This memo describes a search among 9 sheets that contain lead for one with an ionisation energy of 4.646 eV, within 0.100 eV. Candidates are calculated one by one with HSE06 in VASP 6.6.1. Structural relaxation was carried out in advance with LDA, not with the method used for the values reported here.

The candidates and their band gap, as obtained in earlier calculations, are listed in the table below.

```
candidate  band gap (eV)
PbO                  3.7
Pb2SeS               1.8
TiPbBr6              2.4
TaVPbS6              1.1
PbIBr                3.2
GePbS2               2.0
PbBr2                3.7
PbI2                 3.3
PbS                  2.3
```

Earlier results for sheets that contain lead show that those with a larger band gap mostly have a higher ionisation energy. This guides the choice of the next candidate.

For Pb2SeS, the first candidate, the calculated ionisation energy is 4.539 eV. Since the result falls short of the target, the next candidate should have a larger band gap. This is GePbS2 (2.0 eV), which gives 4.607 eV. This crystal meets the target of 4.646 eV within the tolerance and is the one sought.